Suppose we want a crystal with an effective hole mass of 0.140 mₑ, give or take 0.030 mₑ, among 12 crystals that contain nitrogen. We calculate the effective hole mass of the candidates one by one with PBEsol, using the unnamed code.

The table below lists the band gap for each candidate, taken from earlier calculations.

<table>
<tr><th>candidate</th><th>structure</th><th>band gap (eV)</th></tr>
<tr><td>ZrZnN2</td><td>P3m1</td><td>2.065</td></tr>
<tr><td>Ta2ZnCd3N6</td><td>C2/m</td><td>0.943</td></tr>
<tr><td>ScInN2</td><td>Pmn2_1</td><td>1.525</td></tr>
<tr><td>Y2Al2InN5</td><td>R3m</td><td>0.636</td></tr>
<tr><td>Na3LiH8N4</td><td>C2</td><td>2.041</td></tr>
<tr><td>ScInN2</td><td>P4/nmm</td><td>0.406</td></tr>
<tr><td>Al3GaIn2N6</td><td>P3m1</td><td>0.764</td></tr>
<tr><td>YSc2Al2N5</td><td>R-3m</td><td>0.333</td></tr>
<tr><td>Sc3AlGaN5</td><td>Cm</td><td>0.592</td></tr>
<tr><td>ScAl2InN4</td><td>P3m1</td><td>1.558</td></tr>
<tr><td>Ca6BiSbN2</td><td>Fm-3m</td><td>0.324</td></tr>
<tr><td>ScAlN2</td><td>P4/mmm</td><td>0.599</td></tr>
</table>

For crystals that contain nitrogen, earlier results show that the band gap and the effective hole mass mostly rise together, so that a larger band gap goes with a larger effective hole mass. We used this trend to pick the next candidate.

We begin the search with ScAlN2 and obtain an effective hole mass of 0.270 mₑ.

That is too high. The next candidate should have a smaller band gap, so we choose ScInN2 (P4/nmm), with 0.406 eV, and obtain 0.500 mₑ.

The result for ScInN2 (P4/nmm) moved away from the target, against the rule of thumb. So the band gap is not all that counts, and we continue the search. Since we are above the target, we look for a smaller band gap. For Ca6BiSbN2 it is 0.324 eV, and the result is 0.121 mₑ.

This crystal is therefore the one we set out to find, with 0.140 mₑ as the target, and no further candidates needed checking.